This search goes through 12 crystals that contain aluminium, calculating the elastic constant C44 of each in turn with PBE in CP2K, until one reaches 23.1 GPa within 5.0 GPa. Listed below is the volume per atom for each candidate, taken from earlier calculations.

```
candidate            volume per atom (Å³)
ZrZn2Al (P4/mmm)                     16.9
Al2O3 (R-3)                           9.2
AlIn2AsP2 (P3m1)                     25.6
AlNi2W (Heusler)                     12.9
GaAlN2 (P-4m2)                       11.2
AlTlSb2 (P-4m2)                      34.6
Li2AlPb (P4/mmm)                     19.7
AlOs2Mo (Heusler)                    14.4
GaAlSb2 (P3m1)                       30.3
Al2PN (R-3m)                         12.1
ScAl2 (cubic Laves)                  18.1
ScAlO3 (R32)                         10.3
```

The choice is guided by earlier results for crystals that contain aluminium: where the volume per atom is larger, the elastic constant C44 is mostly lower.

The first candidate is AlIn2AsP2, and its elastic constant C44 comes out as 29.2 GPa.

Above target, so the search moves to a larger volume per atom: GaAlSb2 at 30.3 Å³ gives 22.5 GPa.

This crystal is the one sought, matching 23.1 GPa. The search ends after two runs.